Calculations with rev-vdW-DF2 in Quantum ESPRESSO 7.5 are used to locate the biaxial strain in the (0001) plane at which the band gap of Mo2TeSeS2 (P3m1) reaches 0.437 eV to within 0.005 eV. Runs are limited to -3, -2, -1 and 0 %, and no intermediate settings are available.

We begin at 0 %, which gives 0.329 eV. A value that is too low at the outermost setting leaves only one direction for the search. The next run therefore used -1 %, and the value obtained was 0.361 eV. Drawing a straight line through the two most recent points gives about -3.4 % for the target. The closest setting we can use is -3 %, and it yields 0.436 eV. This agrees with the target of 0.437 eV within the tolerance, and the search ends after three runs.